This section identifies which of 12 crystals that contain magnesium has a minimum direct gap of 3.185 eV, within 0.100 eV. The minimum direct gap is calculated for one candidate at a time with PBE in VASP 6.6.1.

Each candidate's volume per atom has been determined in earlier calculations. The values are as follows.

| candidate | volume per atom (Å³) |
|---|---|
| MgCd2WO6 (I4/m) | 12.0 |
| Ca3MgF8 (Cmmm) | 13.1 |
| MgCd3Te4 (Amm2) | 35.8 |
| MgZnTe2 (Pmn2_1) | 32.0 |
| MgIn2O4 (spinel) | 13.2 |
| Mg7ZnO8 (P2/m) | 9.7 |
| MgZnSiO4 (C2/m) | 10.9 |
| Mg2TeS (P-6m2) | 22.3 |
| BaMgSe2 (R-3m) | 28.4 |
| Mg2GeSn2O8 (C2/m) | 12.2 |
| MgZrB2O6 (R-3) | 10.2 |
| MgHgTeSe (P3m1) | 31.9 |

The choice of candidates rests on a trend seen in earlier results for crystals that contain magnesium, where a larger volume per atom mostly comes with a smaller minimum direct gap.

Calculated first, Mg2GeSn2O8 has a minimum direct gap of 2.206 eV. The value lies below the target. The search therefore moves to Mg7ZnO8, with a smaller volume per atom of 9.7 Å³, and obtains 3.614 eV. Joining the two latest results by a straight line gives a volume per atom of roughly 10.5 Å³ for the target. Among those left, MgZrB2O6 (10.2 Å³) is nearest, and its result is 4.303 eV. For MgZrB2O6, the value departs from the target rather than approaching it. The volume per atom thus accounts for only part of the variation, and further candidates are needed. As the result exceeds the target, the next candidate has a larger volume per atom. This is MgCd2WO6, at 12.0 Å³, which gives 1.706 eV. A straight line through the last two results places the target at a volume per atom of about 11.0 Å³. Of the remaining candidates, MgZnSiO4 comes closest (10.9 Å³) and gives 3.124 eV. With its result inside the tolerance, this crystal is the one sought, and no further candidates are examined.